For Mg2IBr3 (P3m1), the volume per atom is to be brought to 26.795 Å³, within 0.200 Å³, by choosing the pressure. Calculations with vdW-DF-cx in SIESTA 5.4.2 at different settings settle the question. Calculations are available only at 0, 1, 2 and 3 GPa, so the answer has to be chosen from among these settings.

At 0 GPa, the first run gives a value of 29.226 Å³. As the value we have is too high, we use the fact that pressure lowers the volume per atom to decide where to go next. This points to 1 GPa, for which the calculation gives 27.737 Å³. The linear estimate from the last two runs is about 1.6 GPa, so the next run is at the nearest available setting, 2 GPa. It gives 26.771 Å³. This is within the tolerance, so the search ends here after three runs.